**Adjusting the biaxial strain in the (100) plane to obtain a chosen density for Ta2NbMoC4 (C2/m)**

At which biaxial strain in the (100) plane does the density of Ta2NbMoC4 (C2/m) come to 11.74 g/cm³, within 0.02 g/cm³? This question is answered here with PBEsol calculations in VASP 6.6.1. Only the settings -1.5, -0.75, 0, +0.75 and +1.5 % were available for the runs.

A first run was made at +1.5 % and gave 11.32 g/cm³.

Physics gives a clear hint here: stretching a crystal usually lowers its density. With the value too low, the next setting to try was +0.75 %, and it produced 11.42 g/cm³.

Drawing a straight line through the last two results, the target would be reached at about -1.65 %. The closest setting available is -1.5 %, and it gives 11.74 g/cm³.

This is close enough to the target of 11.74 g/cm³, so the search ended after three runs.